## Finding the pressure that gave FeNi2Ir (Pmm2) a set lattice parameter a

Task: find the pressure at which the lattice parameter a of FeNi2Ir (Pmm2) reached 3.59 Å, within 0.01 Å. Calculations were run with PBE in Quantum ESPRESSO. The runs were limited to 0, 3, 6 and 12 GPa. No other settings were possible.

The series began at 0 GPa, with a result of 3.62 Å.
So far the result was too high. It is known that pressure usually shortens the lattice parameters. On that basis 3 GPa was chosen next. It gave 3.61 Å.
The last step went the right way but not far enough, so the next run was at 6 GPa, further on. It gave 3.59 Å.
That met the target within the tolerance. The search was closed after three runs.